At which share of Se replaced by S does the transverse speed of sound of CdSe (zinc blende) reach 1.60 km/s, within 0.01 km/s? PBE+D4 calculations in CP2K 2026.2 are used to find out. Runs are available only at 0, 25, 50, 75 and 100 %.

The first run, at 25 %, gives 1.62 km/s. The value exceeds the target. With a single point the direction is unknown, so the next run is at 75 %, giving 1.74 km/s. Reversing direction, the run at 0 % gives 1.60 km/s. The value falls inside the tolerance, and the search ends here.